**Searching crystals of two elements for a crystal with a target elastic constant C11**

The task was to identify, among 10 crystals of two elements, a crystal with an elastic constant C11 of 83 GPa ± 10 GPa. I calculated candidates one by one using PBE in the unnamed plane-wave code. The volume per atom of each candidate is known from earlier calculations and is listed below.

| candidate | structure | volume per atom (Å³) |
|---|---|---|
| SiO2 | P3_121 | 13.4 |
| Au7W | Im-3m | 17.7 |
| TaBe12 | I4/mmm | 8.6 |
| Sn3N4 | P6_3/m | 17.2 |
| In2Pt | I4/mcm | 21.2 |
| Ge7Sn | P-43m | 25.4 |
| WPb2 | P6_422 | 22.8 |
| VSi2 | P6_222 | 12.8 |
| NbZn3 | Cu3Au type | 15.3 |
| TaN | wurtzite | 13.1 |

Earlier results for crystals of two elements show that those with a larger volume per atom mostly have a lower elastic constant C11. I use this to guide the choice.

I started with NbZn3 and obtained 194 GPa.

To bring the value down, I picked In2Pt, with a larger volume per atom (21.2 Å³), and got 132 GPa.

Since the value exceeds the target, I took WPb2, whose volume per atom is larger at 22.8 Å³. The result was 117 GPa.

The result is above the target. Next came Ge7Sn, with a larger volume per atom of 25.4 Å³, which gave 93 GPa.

This is the crystal the search was meant to find, and no further candidates need checking.